We sought the biaxial strain in the (001) plane at which the volume per atom of ZrHf2Nb2N5 (Immm) reached 11.30 Å³ to within 0.01 Å³, using PET-OMAD-S calculations in UPET. The available runs covered 0, +0.75, +1.5 and +2.25 % and no other settings.

A first run at 0 % gave 11.11 Å³.

Because stretching a crystal usually gives it more volume, and the value so far was too low, we moved to +1.5 %. It gave 11.30 Å³.

This was within the tolerance, and the search ended after two runs.